Calculations with PBEsol in the unnamed plane-wave code are used to determine the strain along [0001] under uniaxial stress at which the maximum zone-centre phonon frequency without LO shift of Mg3Zn2CdSe3S3 (P31m) equals 344.43 cm⁻¹, within 0.40 cm⁻¹. It is assumed that runs are possible at -2.4, -1.2, 0, +1.2 and +2.4 % and at no other settings.

The first run, at 0 %, gives 341.55 cm⁻¹. A value below the target is obtained, and a second point is needed to see the trend. At -2.4 %, the result is 345.67 cm⁻¹.

Drawing a straight line through the two most recent results places the target at about -1.7 %. The calculation is carried out at -1.2 %, the setting closest to this, giving 343.63 cm⁻¹. The target 344.43 cm⁻¹ lies between the results for the neighbouring settings -2.4 % and -1.2 %, but neither result falls within the tolerance. The closest is obtained with -1.2 %, namely 343.63 cm⁻¹. A straight line between the two results reaches the target at about -1.7 %.